# Finding the shear strain between [100] and [001] at which Al2AsP (P-4m2) reaches a target mean nearest-neighbour distance

The task is to bring the mean nearest-neighbour distance of Al2AsP (P-4m2) to 2.3909 Å, within 0.0008 Å, by changing the shear strain between [100] and [001]. Each run is a PBEsol calculation in GPAW. The choice is limited to 0, +1.8, +3.6 and +5.4 %. A run at a setting in between is not possible.

The first run, at 0 %, gives 2.4021 Å. The first run used the setting at one end of the range, and its result was too high. Only settings on one side remain. The next run uses +3.6 % and gives 2.3909 Å. This meets the target. The search is over after two runs.